### Tuning the band gap of SnS2 (CdI2 type) through the biaxial strain in the (0001) plane

Which biaxial strain in the (0001) plane puts the band gap of SnS2 (CdI2 type) at 2.09 eV, allowing 0.03 eV either way? Runs with GLLB-SC in GPAW 26.7.0 provide the answer. The geometries used here were relaxed in advance with PBE+D3(BJ). The calculations could be run only at -1.6, -0.8, 0, +0.8 and +1.6 %.

The first run, at +1.6 %, gives 2.03 eV.

The first run sat at one end of the range of settings, and its result came out too low. That leaves settings on one side only. The next run, at +0.8 %, gives 2.17 eV. No setting hits the target. The results for +0.8 % and +1.6 %, two neighbouring settings, bracket 2.09 eV. Both miss by more than the tolerance. The nearest is +1.6 %, which gives 2.03 eV. Drawing a straight line between the two results puts the target at roughly +1.26 %.